## Which of the crystals of space group Imm2 has the wanted band gap

Among 9 crystals of space group Imm2, we look for one with a band gap of 1.78 eV ± 0.10 eV. Candidates are calculated one by one with r2SCAN0 in VASP 6.6.1. The crystal structures were relaxed beforehand with PBEsol.

Each candidate's mean atomic mass, known in advance, is given below.

| candidate | mean atomic mass (u) |
|---|---|
| ZnCd2Hg2Se5 | 108.6 |
| NaNO2 | 17.2 |
| Si9Ge | 32.5 |
| ZnCd2Hg2Te5 | 132.9 |
| Na2LiN3O6 | 15.9 |
| Ga3As2P | 65.0 |
| YScAlN3 | 33.8 |
| NaLi2N3O6 | 14.6 |
| Al3As2P | 43.6 |

For crystals of space group Imm2, a higher mean atomic mass has mostly gone with a smaller band gap in earlier results, and the choice follows this.

The first candidate is NaNO2. Its band gap comes out as 5.45 eV.

Since the value is too high, the next candidate has a higher mean atomic mass: ZnCd2Hg2Se5, with 108.6 u. Result: 1.72 eV.

With this result the target 1.78 eV is met, and this crystal is the answer.